For 13 crystals of space group Imm2 I look for a mean nearest-neighbour distance of 2.23 Å, allowing 0.03 Å. The mean nearest-neighbour distance is calculated in CP2K with LDA, one candidate after another.

Known beforehand is the mean atomic mass of each candidate. It is listed here.

| candidate | mean atomic mass (u) |
|---|---|
| B3PN2 | 15.24 |
| In5AsP4 | 77.29 |
| Al3PN2 | 23.32 |
| AlIn2SbP2 | 73.39 |
| Zn7SeS6 | 52.07 |
| CsK3Ag4O4 | 62.14 |
| Si2SnC3 | 35.15 |
| Ga3PN2 | 44.69 |
| Si2Ge3Pb | 80.21 |
| Ca3ZnO4 | 31.20 |
| ZnHg2Te3 | 141.56 |
| SiGe3Sn2 | 80.57 |
| Sc2GeTe2Se2 | 82.24 |

Among crystals of space group Imm2, a higher mean atomic mass has mostly gone with a larger mean nearest-neighbour distance in earlier results. I let this guide which candidate to try.

Beginning with AlIn2SbP2, I get 2.51 Å. The value exceeds the target. Next comes Ga3PN2, with a lower mean atomic mass of 44.69 u, and it gives 2.01 Å. Drawing a straight line through the two latest results, I expect the target at a mean atomic mass of roughly 57.32 u. Among those left, CsK3Ag4O4, at 62.14 u, is nearest, and I obtain 2.23 Å. With this result the crystal matches the target, and I stop.